The question addressed by these PBEsol calculations in the unnamed code is at which biaxial strain in the (001) plane the mean nearest-neighbour distance of In2Au (antifluorite) equals 2.8237 Å, within a tolerance of 0.0009 Å. Runs can be performed at -3, -2, -1 and 0 %, and at no settings in between.

At 0 %, the first calculation gives a value of 2.8292 Å. At this point the result is too high. It is known that stretching a crystal usually moves its atoms apart. This points the search toward -2 %, where the value is 2.8167 Å. A linear estimate from the last two results places the target near -0.9 %, so the next run is at -1 %, the closest available setting. It yields 2.8231 Å. Since this falls within the tolerance, the search is finished.